## Pressure as a handle on the volume per atom of Hg3Te2Se (I-4m2)

We look for the pressure at which Hg3Te2Se (I-4m2) has a volume per atom of 30.5 Å³, within 0.2 Å³, using Stillinger-Weber in LAMMPS. Only the settings 0, 2, 4 and 6 GPa are available for runs.

The first run, at 0 GPa, gives 31.8 Å³. The current result is too high. We know that pressure lowers the volume per atom, so we move to 4 GPa, and the value there is 29.4 Å³. A linear estimate from the last two runs puts the target near 2.2 GPa. We run at 2 GPa, the closest setting available, and get 30.5 Å³. This meets the target of 30.5 Å³ within the tolerance, so no further runs are needed. In total the search took three runs.